## Minimum direct gap of SnSeS (P6_3mc) as a function of biaxial strain in the (0001) plane

Runs with r2SCAN+D3(BJ) in VASP are used to find the biaxial strain in the (0001) plane at which SnSeS (P6_3mc) reaches a minimum direct gap of 1.361 eV. A deviation of up to 0.002 eV is accepted. We can run at 0, +1, +2 and +3 %. No other settings are possible.

The search begins with a run at 0 %, which gives 1.369 eV.

The first run at an extreme setting gave a value that was too high. This leaves settings on one side only. We therefore try +2 %. The result is 1.362 eV.

This is close enough to the target of 1.361 eV. The search is complete.